To find the shear strain between [11-20] and [0001] that brings the mean nearest-neighbour distance of GeSb2Se4 (R-3m) to 2.748 Å (within 0.001 Å), I ran a series of PBEsol calculations with VASP. For this one, runs can be done at 0, +1.12, +2.25 and +3.38 % and nowhere in between.

A first calculation at 0 % comes out at 2.754 Å.

Too high on the first try, and that try was already at one end of the range. So the remaining candidates all lie on one side, and the next run uses +2.25 %, giving 2.740 Å.

A straight line through the last two runs reaches the target at about +1.0 %. The nearest available setting is +1.12 %, which gives 2.748 Å.

This is within tolerance. The answer is +1.12 %, giving 2.748 Å, found after three runs.